Runs with PET-OMat-S in UPET are to find the strain along [100] under uniaxial stress at which the density of HfTiN (Cmmm) is 9.64 g/cm³, within 0.01 g/cm³. Choice of setting is restricted to -1.5, -1, -0.5 and 0 %.

Run 1, at 0 %, gives 9.54 g/cm³. The result so far is too low, and stretching a crystal usually lowers its density. -0.5 % is therefore next and gives 9.58 g/cm³. Still short of the target. Continuing to -1 % gives 9.61 g/cm³. A straight line through the last two runs reaches the target near -1.50 %. The nearest available setting is -1.5 %, which gives 9.64 g/cm³. The target of 9.64 g/cm³ is met within tolerance, so the search stops here.